Finding the share of P replaced by N that gives BP (rock salt) a chosen mean nearest-neighbour distance

For BP (rock salt), we look for the share of P replaced by N that gives a mean nearest-neighbour distance of 1.77 Å, to within 0.02 Å. Each run is a GFN1-xTB calculation in tblite 0.8.0. The choice is restricted to 0, 25, 50, 75 and 100 %, since these are the only settings at which a run can be made.

At 75 %, the starting point, the result is 1.91 Å. Too high, then. One point says nothing about direction, so we add a run at 100 % and obtain 1.76 Å. The search is finished, since this value is close enough to 1.77 Å. It took two runs.